### Memo: biaxial strain in the (0001) plane needed to reach a target volume per atom for MnBe3Au3Hg (R3)

To find the biaxial strain in the (0001) plane that brings the volume per atom of MnBe3Au3Hg (R3) to 14.62 Å³ (within 0.04 Å³), a series of PET-OMat-S calculations was run in UPET. Only the following settings can be checked: -1.5, 0, +1.5 and +3 %.

Run 1 was made at +3 % and gave 15.14 Å³. So far the value is too high, and stretching a crystal usually gives it more volume. On that basis 0 % is next. Outcome: 14.64 Å³. The result meets the target (14.62 Å³) within tolerance. Search complete.